Using PBE calculations in GPAW 26.7.0, one crystal at a time, we look among 14 crystals of space group P3m1 for a minimum optical phonon frequency of 48 cm⁻¹, within 2 cm⁻¹.

For each candidate we already know the mean atomic mass, as shown in the following table.

```
candidate   mean atomic mass (u)
Zn3TeSeS                      72
Si3C                          24
LaAgSeO                       85
SnPb2SeS2                    113
MgSiP2                        29
AlGaBAs3                      55
Hg2SeS                       128
CdPbSeS                      108
Cu2AsCl                       59
SiGe3                         61
ZnHgS2                        83
GaInBi2                      151
AlGaInAs3                     73
Ge2SnTe2Se                   100
```

Earlier results for crystals of space group P3m1 show that mean atomic mass and minimum optical phonon frequency mostly move in opposite directions, so that a higher mean atomic mass tends to go with a smaller value of minimum optical phonon frequency. We use this to guide the choice among the candidates.

Beginning with Hg2SeS, we find 23 cm⁻¹. The value lies below the target, so the next candidate should have a lower mean atomic mass. We take Ge2SnTe2Se, with 100 u, and obtain 48 cm⁻¹. This crystal is therefore the one we were looking for.